We look for a crystal with a density of 7.18 g/cm³, within 0.20 g/cm³, among 12 crystals that contain tantalum. Each candidate is calculated separately with r2SCAN, using VASP. Each candidate's mean atomic mass, which is already available, is given in the table below.

| candidate | structure | mean atomic mass (u) |
|---|---|---|
| TaNb5N6 | R3 | 60.79 |
| TaNbV2O8 | C222 | 41.98 |
| TiTa2WSi4 | Pmm2 | 88.24 |
| Ta6NbC7 | R-3m | 90.19 |
| TaMoN2 | Pmm2 | 76.23 |
| TaNb3Si3Ge | Pm | 77.07 |
| Ta3WSe8 | Cmmm | 113.20 |
| ZrHf2TaSi4 | Pmm2 | 92.69 |
| Ta2PdO6 | P-42_1m | 62.70 |
| TaCo6Mo | P4/mmm | 78.81 |
| Ta2Zn4O9 | P-3c1 | 51.16 |
| ScTa2AlO8 | P2 | 46.82 |

In earlier results for crystals that contain tantalum, candidates with a higher mean atomic mass have mostly had a higher density. This is used here to narrow the choice.

The search starts with ZrHf2TaSi4. Its calculated density is 8.92 g/cm³. As the result exceeds the target, we turn to a crystal with a lower mean atomic mass, namely TaMoN2 (76.23 u), which yields 12.08 g/cm³. Against the rule of thumb, TaMoN2 gave a value further from the target. The mean atomic mass alone does not decide the outcome, and the search goes on. Since the last result is too high, TaNbV2O8 is chosen next for its lower mean atomic mass of 41.98 u. The calculation gives 5.72 g/cm³. A straight line through the last two results puts the target at a mean atomic mass of about 49.84 u. Of the crystals left, Ta2Zn4O9 comes nearest (51.16 u), and it gives 7.73 g/cm³. A straight line through the last two results puts the target at a mean atomic mass of about 48.65 u. Of the candidates left, ScTa2AlO8 (46.82 u) comes nearest, and it gave 7.14 g/cm³. This crystal meets the requirement, and the search is complete after five runs.